The question is at which strain along [100] under uniaxial stress the volume per atom of Ga2O3 (C2/m) reaches 11.155 Å³, within 0.006 Å³, and GFN1-xTB calculations in tblite are used to find it. Runs are only possible at -2, -1, 0, +1 and +2 %, so the answer has to come from one of those settings.

The search begins at 0 %, which gives 11.182 Å³. The value so far is too high, and since stretching a crystal usually gives it more volume, the next setting to try is −2 %, which gives 11.129 Å³. Drawing a straight line through the two most recent points puts the target near −1.0 %, so the next run is at −1 %, the closest setting available, and it yields 11.153 Å³. That falls within the tolerance, so no further runs are needed.